## The biaxial strain in the (0001) plane required for a target density of GaAlP2 (R3m)

Calculations with PBE in the unnamed plane-wave code are used to find the biaxial strain in the (0001) plane that brings the density of GaAlP2 (R3m) to 3.15 g/cm³, within 0.02 g/cm³. Calculations are available only at the following settings: -4.5, -3, -1.5 and 0 %.

The search begins at −4.5 %, with a result of 3.35 g/cm³. Because stretching a crystal usually lowers its density and the value so far is too high, −1.5 % is the setting to try next. It gives 3.18 g/cm³. The change was in the right direction but too small. Going on to 0 % gives 3.10 g/cm³. Neither −1.5 % nor 0 % gives a result within the tolerance, although the target of 3.15 g/cm³ lies between their results and no setting exists between them. The closer of the two is −1.5 %, with 3.18 g/cm³. Linear interpolation puts the target near −0.9 %.